Shear modulus of AlN (wurtzite) as a function of share of Al replaced by B

The question is at which share of Al replaced by B the shear modulus of AlN (wurtzite) comes to 140.11 GPa to within 7.00 GPa. It is answered by calculations with PET-OMAD-S in UPET. Calculations can be carried out at the following settings only: 0, 16.7, 66.7, 83.3 and 100 %.

An initial run at 0 % returns 117.05 GPa. Since the result at the extreme setting was already too low, the search continues on the one remaining side with 16.7 %, which gives 135.22 GPa. This meets the target of 140.11 GPa within the tolerance, and the search stops here.